# The biaxial strain in its plane at which Ge4Te3S (single layer) reaches the band gap I was after

Using PBE in GPAW, I looked for the biaxial strain in its plane at which the band gap of Ge4Te3S (single layer) equals 1.058 eV to within 0.008 eV. Only the following settings could be computed: 0, +0.8, +1.6 and +2.4 %.

At 0 %, the result is 0.908 eV. Because I had started at an extreme setting and fallen short, there was only one direction left to go. I moved to +1.6 % and obtained 1.028 eV.

Right direction, not far enough. The next run, at +2.4 %, gives 1.062 eV. This is within the tolerance, so the search is over.